## Screening crystals of space group C2/m for a given value of bulk modulus

The bulk modulus of 11 crystals of space group C2/m is calculated one by one with PET-OMat-S in UPET until one comes within 6.00 GPa of 53.83 GPa. Values of the volume per atom for all candidates come from earlier calculations and are shown here.

```
candidate    volume per atom (Å³)
Al2Cu2Pt                     13.6
HfTi5W2C8                    10.5
Mg3SnPb2Se6                  25.1
Sc4Al3InN8                   10.6
Co5Pd3                       12.7
Zr3HfN4                      12.0
Zr4TiN5                      11.7
W3Mo5N8                      10.1
ScBiN2                       14.3
CeYCo4Si4                    14.9
WMoSi2Ge2                    14.5
```

Since earlier results for crystals of space group C2/m show that those with a larger volume per atom mostly have a lower bulk modulus, the volume per atom of each candidate offered a guide to where its bulk modulus would lie.

W3Mo5N8 is calculated first. Its bulk modulus is 349.62 GPa. With the value too high, a candidate with a larger volume per atom follows. Mg3SnPb2Se6, whose volume per atom is 25.1 Å³, gives 53.53 GPa. With this, the search has found the crystal it was looking for after two runs.